## Candidates with a given formation energy from crystals that contain iodine

Among 14 crystals that contain iodine, one with a formation energy within 0.060 eV/atom of −1.182 eV/atom is sought. Calculations with r2SCAN in VASP 6.6.1 are run for one candidate at a time.

The table below lists the mean nearest-neighbour distance of each candidate, taken from earlier calculations.

| candidate | mean nearest-neighbour distance (Å) |
|---|---|
| TlPbI3 (cubic perovskite) | 3.403 |
| KTlI2 (P-3m1) | 3.544 |
| Cs2Pb2I3Br3 (Pmc2_1) | 3.231 |
| KTlPb2I6 (C2/m) | 3.288 |
| CsSnI3 (Cmcm) | 3.338 |
| SnP2H5CI3 (Amm2) | 1.848 |
| Ag2HgI4 (I-4) | 2.844 |
| CaI2 (Pnnm) | 3.134 |
| ZnCdIN (R3m) | 2.462 |
| Na2HgI4 (P-42m) | 2.920 |
| TlPbI3 (Cmcm) | 3.284 |
| Rb2AgI3 (P-3m1) | 3.402 |
| KGeI3 (R3m) | 2.939 |
| Cs2AgBiI4Br2 (I4/mmm) | 3.166 |

The choice of candidates follows a pattern seen in earlier results for crystals that contain iodine: a larger mean nearest-neighbour distance mostly comes with a lower formation energy.

The search begins with KTlPb2I6, which gives −1.100 eV/atom.

Since the value is above the target, a candidate with a larger mean nearest-neighbour distance is chosen: CsSnI3, at 3.338 Å. Its result is −1.196 eV/atom.

That makes it the crystal sought, and the search stops after two runs.